**Screening crystals that contain manganese for a specified Fermi velocity**

Of 10 crystals that contain manganese, which reaches a Fermi velocity of 6.983 ×10⁵ m/s, within 0.100 ×10⁵ m/s? Calculations with PBEsol in GPAW 26.7.0 answer this, one candidate at a time. Earlier calculations provide the mean nearest-neighbour distance listed below for each candidate.

\begin{tabular}{lrr}
\hline
candidate & structure & mean nearest-neighbour distance (Å) \\
\hline
Mn2NiPt & P4/mmm & 2.6055 \\
MnGaNiPt & F-43m & 2.5818 \\
MnInNiPd & F-43m & 2.6641 \\
MnRh2Si & Heusler & 2.5697 \\
LaMnCu2 & P4/mmm & 2.6919 \\
MnAl & CsCl type & 2.5281 \\
MnWC2 & Amm2 & 1.7851 \\
MnFe3 & R-3m & 2.4002 \\
MnAg2Sn & Heusler & 2.8406 \\
MnPd2Ge & Heusler & 2.6526 \\
\hline
\end{tabular}

Within crystals that contain manganese, earlier results show mean nearest-neighbour distance and Fermi velocity mostly rising together, a larger mean nearest-neighbour distance with a higher Fermi velocity. This guides the search. First candidate: Mn2NiPt. Its Fermi velocity comes out as 3.817 ×10⁵ m/s. The value falls short of the target, so the next candidate has a larger mean nearest-neighbour distance. LaMnCu2, at 2.6919 Å, gives 4.163 ×10⁵ m/s. The result lies below the target, so MnAg2Sn is tried next, as its mean nearest-neighbour distance is larger (2.8406 Å). It gives 7.047 ×10⁵ m/s. The result is within the tolerance. This crystal is the one sought, found after three runs.